Out of 9 crystals of space group P3m1 that contain tellurium, one is sought whose formation energy equals -0.299 eV/atom within 0.020 eV/atom. The formation energy is computed candidate by candidate with PBE+D3(BJ) in VASP 6.6.1. The following table gives the known mean atomic mass of each candidate.

| candidate | mean atomic mass (u) |
|---|---|
| Nb2Te2SeS | 92.0 |
| MoSnTe2Se2 | 104.6 |
| Pd3TeSe5 | 93.5 |
| NbMoTe2Se2 | 100.3 |
| AlGaTe2 | 88.0 |
| TiSnTeSe3 | 88.5 |
| AuBiTe2 | 165.3 |
| Zn2Cd2TeS3 | 72.4 |
| Sn4TeSe3S4 | 80.6 |

In crystals of space group P3m1 that contain tellurium, the formation energy has mostly increased with the mean atomic mass in earlier results. The search relies on this tendency when choosing candidates. The calculation begins with Nb2Te2SeS and yields -0.705 eV/atom. The result is below the target. Moving to a higher mean atomic mass leads to AuBiTe2, whose mean atomic mass is 165.3 u. The calculation gives 0.088 eV/atom. Too high a value calls for a lower mean atomic mass. The candidate MoSnTe2Se2, with 104.6 u, is calculated next and gives -0.205 eV/atom. The result is above the target. Moving to a lower mean atomic mass leads to Pd3TeSe5, whose mean atomic mass is 93.5 u. The calculation gives -0.305 eV/atom. This is the crystal that was looked for. No further candidate needs to be examined.